**Which strain along [0001] under uniaxial stress gives CdSe (wurtzite) the mean nearest-neighbour distance we want**

We want the strain along [0001] under uniaxial stress at which CdSe (wurtzite) has a mean nearest-neighbour distance of 2.6364 Å, give or take 0.0005 Å. I used PBEsol in VASP to find it. Any run would have to use one of -2, -1, 0, +1 and +2 %.

The first run, at -1 %, gives 2.6344 Å.

The current value is too low. The relevant fact here is that stretching a crystal usually moves its atoms apart. Following it, the next setting is +1 %. That run gives 2.6385 Å.

The linear estimate from the last two runs is about 0.0 %. I used 0 %, the closest setting, and got 2.6364 Å.

This is close enough to 2.6364 Å. The search ends after three runs.

This table gives each run in the order I made it.

```json
[
  {"strain (%)": -1, "mean nearest-neighbour distance (Å)": 2.6344},
  {"strain (%)": 1, "mean nearest-neighbour distance (Å)": 2.6385},
  {"strain (%)": 0, "mean nearest-neighbour distance (Å)": 2.6364}
]
```